Tuning the density of GaAs (zinc blende) by strain along [110] under uniaxial stress

At which strain along [110] under uniaxial stress does the density of GaAs (zinc blende) reach 5.31 g/cm³, within 0.01 g/cm³? I answer this question with calculations using rSCAN in GPAW. Calculations are available only at the following settings: -2.4, -1.2, 0, +1.2 and +2.4 %.

The first run, at 0 %, gives 5.24 g/cm³.

The value so far is too low. Since stretching a crystal usually lowers its density, I move to -2.4 %, which gives 5.31 g/cm³.

With this result inside the tolerance, no further runs are needed. The search took two runs.